Which share of Zn replaced by Mn brings the lattice parameter b of ZnCdO2 (Cm) to 3.516 Å within 0.003 Å? PBE runs in VASP decide it. Settings other than 0, 33.3, 66.7 and 100 % cannot be run.

First run at 66.7 %: 3.480 Å. The value is below target. One run does not show which way to go, so 0 % is tried next, giving 3.449 Å. Away from the target. Switching to the other side, 100 % gives 3.517 Å. That meets the target of 3.516 Å within tolerance after three runs. Search complete.